The question here is which biaxial strain in the (001) plane brings the mean nearest-neighbour distance of CuBr2 (C2/m) to 2.423 Å, with a tolerance of 0.001 Å. The runs were done with PBE+D3(BJ) in VASP. Runs are possible only at the following settings: -1.6, -0.8, 0, +0.8 and +1.6 %.

Starting at +1.6 %, we get 2.427 Å. The value so far is too high. Since stretching a crystal usually moves its atoms apart, the next run uses +0.8 %, which gives 2.423 Å. That is within the tolerance, which ends the search after two runs.